TaNb3AsP3 (Cm): finding the pressure that gives a chosen density

The aim here is to find the pressure that gives TaNb3AsP3 (Cm) a density of 8.56 g/cm³, within 0.04 g/cm³. I ran the calculations with PBEsol in VASP. The available settings are 0, 5, 10, 15 and 20 GPa. No runs are possible between or beyond these values.

At 0 GPa, the first run gave 8.19 g/cm³.
The current value is too low. Pressure raises the density, so I chose 5 GPa as the next setting. It gave 8.39 g/cm³.
A straight line through the last two runs reaches the target at about 9.2 GPa. The nearest setting available is 10 GPa, and it gave 8.57 g/cm³.
Since this lies within the tolerance, no further runs were needed. The search took three runs in total.